# Screening of crystals of space group P1 for density

The search seeks, among 13 crystals of space group P1, one with a density of 2.06 g/cm³ to within 0.10 g/cm³, calculating each candidate in turn with rev-vdW-DF2 in VASP. Known values of mean atomic mass for the candidates are as follows.

| candidate | mean atomic mass (u) |
|---|---|
| GeSnSe2S2 | 68.9 |
| P8Se11O | 56.6 |
| Sn8Se5S3 | 90.0 |
| Pd2Pt2TeSe6S | 103.0 |
| SnPb2O4 | 85.3 |
| Ge5Sn3Se8 | 84.4 |
| P8TeSe11 | 62.2 |
| H2SO3 | 13.7 |
| SiSbTe2S | 87.4 |
| AlIn3Se4 | 85.9 |
| Ge4Sn4SeS7 | 66.8 |
| P8Se11S | 57.4 |
| Re2Cl5O4 | 55.8 |

Among crystals of space group P1, a higher mean atomic mass has mostly gone with a higher density in earlier results. The choice of candidates follows this rule.

P8Se11S is taken first and gives 3.96 g/cm³. The value is too high. H2SO3 is calculated next, because its mean atomic mass of 13.7 u is lower. The result is 2.09 g/cm³. The search ends here, as this crystal fulfils the requirement.